# A search among crystals that contain tantalum for a chosen effective hole mass

I sought, among 11 crystals that contain tantalum, a crystal with an effective hole mass of 2.208 mₑ within 0.100 mₑ. The effective hole mass was computed with r2SCAN in VASP 6.6.1, one candidate at a time.

Earlier calculations provide the minimum direct gap of every candidate, and I collect them here.

| candidate | minimum direct gap (eV) |
|---|---|
| TaAlPb2O6 (Pmm2) | 1.889 |
| YTaSiGeO8 (I-4m2) | 4.046 |
| YTaO4 (Cmmm) | 3.225 |
| Ba3CaTa2O9 (P6_3/mmc) | 4.171 |
| Li2TaBiO6 (R3) | 2.219 |
| TaNbN2 (Pc) | 0.921 |
| Ta2Pb3O8 (C2) | 3.620 |
| Ca2TaBiO6 (C2/m) | 2.862 |
| Na3Ta2NbB2O12 (Amm2) | 2.837 |
| TaPb2BiO6 (R-3) | 2.303 |
| TaNb3N4 (Cm) | 0.827 |

In earlier results for crystals that contain tantalum, the minimum direct gap and the effective hole mass have mostly risen together, a larger minimum direct gap going with a larger effective hole mass. I follow this trend in picking the next candidate.

The first candidate is TaNbN2, with an effective hole mass of 0.193 mₑ. Since the value falls short of the target, the next candidate should have a larger minimum direct gap. I chose YTaO4 (3.225 eV) and obtained 2.298 mₑ. This is the crystal I was looking for, so the search ends here, after two runs.